The question addressed here is at which biaxial strain in the (001) plane the in-plane stress of Pb2SeS (P4/nmm) comes to -0.93 GPa, allowing a deviation of 0.20 GPa. Calculations with LDA, run in CP2K, are used to answer it. Runs can be carried out at -1, -0.5, +0.5 and +1 % and at no other settings.

A first calculation at +0.5 % returns 0.80 GPa. The value so far was too high, and since more stretching needs more tensile stress, the search moved to -1 %, which gave -1.75 GPa. From a straight line through the previous two points, the target should lie at about -0.52 %. The run at -0.5 %, the closest setting available, returns -0.84 GPa. The result falls within the tolerance around the target -0.93 GPa, which ended the search after three runs.

All of the runs discussed so far are collected in the following table, in the order in which they were made.

```
strain (%)  in-plane stress (GPa)
0.5                          0.80
-1                          -1.75
-0.5                        -0.84
```